# Which of the crystals that contain zinc has the wanted band gap

The task is to find, among 13 crystals that contain zinc, one with a band gap of 4.233 eV within 0.100 eV. Each candidate is calculated in turn with PBEsol in FLEUR. The crystal structures were relaxed beforehand with another method, PBE. Already available for every candidate is its mean atomic mass:

| candidate | structure | mean atomic mass (u) |
|---|---|---|
| Mg3ZnO4 | R-3m | 25.3 |
| CdZnS2 | P-4m2 | 60.5 |
| ZnCd3Se4 | P3m1 | 89.8 |
| ZnCdTeSe | R3m | 96.1 |
| HfZn4SnO8 | P2/m | 49.1 |
| MgZnAl4O8 | F-43m | 23.3 |
| MgZnCl4 | Cmmm | 38.6 |
| Zn2CdTe3 | P3m1 | 104.3 |
| ZnCdSe2 | R3m | 83.9 |
| ZnHgTeSe | R3m | 118.1 |
| Zn2Be2SeS3 | P3m1 | 40.5 |
| MgSc4ZnN4F4 | F-43m | 28.7 |
| Gd2Zn17 | R-3m | 75.1 |

Among crystals that contain zinc, a higher mean atomic mass has mostly gone with a smaller band gap in earlier results, so the search uses this as a guide.

1. For MgSc4ZnN4F4, the first candidate, the calculation gives 1.792 eV.
2. Below the target: a lower mean atomic mass is needed, and MgZnAl4O8, at 23.3 u, gives 4.218 eV.

The search therefore ends here, after two runs, with the crystal that reaches 4.233 eV.